The aim is to find, among 11 films that contain germanium, one with an ionisation energy of 4.6 eV, within 0.1 eV. Candidates are calculated one at a time with PBE in VASP.

Earlier calculations give the band gap for each candidate, as listed below.

| candidate | crystal structure | film | band gap (eV) |
|---|---|---|---|
| HfGeO4(001) | I4_1/a | 5.3 Å | 3.22 |
| Zn3GeO4(11-20) | R3m | 6.8 Å | 0.79 |
| SiGe(001) | Pnma | 3.4 Å, H-capped | 1.43 |
| TiGe(0001) | P6_3/mmc | 7.6 Å | 0.18 |
| Si2GeSn(11-20) | R3m | 6.2 Å, H-capped | 1.42 |
| GeSe2(100) | Fdd2 | 9.8 Å | 1.18 |
| Ge2TeS(010) | Cm | 6.1 Å | 0.83 |
| SiGe3Sn2(11-20) | P3m1 | 4.2 Å, H-capped | 1.63 |
| ZnGeAs2(110) | I-42d | 10.2 Å | 0.43 |
| GeSn2Pb(11-20) | P3m1 | 4.6 Å | 0.15 |
| Si5Ge(100) | Imm2 | 3.9 Å, H-capped | 2.09 |

Earlier results for films that contain germanium show that those with a larger band gap mostly have a higher ionisation energy, and this guides the choice.

The search begins with GeSn2Pb(11-20), which gives 4.3 eV. Since the result is too low, ZnGeAs2(110) is chosen for its larger band gap (0.43 eV). It gives 4.9 eV. The last two results, joined by a straight line, suggest a band gap near 0.29 eV. Next is TiGe(0001) (0.18 eV), the closest remaining, with 4.6 eV. Here the result falls within the tolerance, identifying this crystal as the one looked for.